Worked exercise: searching films with (110) faces for a given ionisation energy

We are given 14 films with (110) faces. We look for one whose ionisation energy equals 4.65 eV to within 0.07 eV. Each candidate is calculated separately with SCAN in VASP 6.6.1. Before these calculations, all structures had been relaxed with PBE.

Before starting, we collect the band gap of each candidate. These results come from earlier calculations and appear in the table below.

| candidate | crystal structure | film | band gap (eV) |
|---|---|---|---|
| BP(110) | zinc blende | 8.0 Å | 0.85 |
| LiBiI4(110) | Imma | 12.5 Å | 2.05 |
| Mg2Si(110) | – | 11 Å, Mg at the surface | 0.52 |
| ZnBeSe2(110) | I-42d | 9.7 Å | 2.91 |
| CdTe(110) | zinc blende | 11.7 Å | 1.50 |
| GaAs(110) | zinc blende | 12.2 Å | 1.01 |
| InSb(110) | – | 9 Å, Sb at the surface | 0.74 |
| AlN(110) | zinc blende | 6.2 Å | 2.87 |
| MgSiN2(110) | I-42d | 9.8 Å | 2.99 |
| Ge(110) | diamond | 18.3 Å, H-capped | 0.41 |
| GaSb(110) | – | 11 Å, Sb at the surface | 0.46 |
| NaBr(110) | rock salt | 6.4 Å | 4.12 |
| MgGeP2(110) | I-42d | 4.1 Å | 1.55 |
| SiGe(110) | zinc blende | 7.9 Å, H-capped | 1.53 |

Earlier results for films with (110) faces show a trend. Those with a larger band gap mostly have a higher ionisation energy. We use this to guide the choice.

1. We start with SiGe(110). The calculation gives 4.83 eV.
2. Too high. Next comes GaAs(110), with a smaller band gap of 1.01 eV. It yields 5.10 eV.
3. The result for GaAs(110) moved away from the target. This goes against the rule of thumb. Clearly the band gap is not all that counts. We continue the search. We are above the target. We therefore move to a smaller band gap. The candidate Ge(110) has 0.41 eV and gives 4.45 eV.
4. A linear estimate from the last two results suggests a band gap of about 0.59 eV. Among those left, Mg2Si(110) is nearest, at 0.52 eV. Its result is 4.09 eV.
5. With Mg2Si(110), the search took a step backwards. The band gap is evidently not the only influence. We keep searching. We are below the target. We therefore move to a larger band gap. The candidate BP(110) has 0.85 eV and gives 5.95 eV.
6. The linear estimate gives a band gap of 0.62 eV. The best match left is InSb(110), at 0.74 eV. The calculation gives 4.70 eV.

The value matches the target within the tolerance. This crystal is the one sought, found after six runs.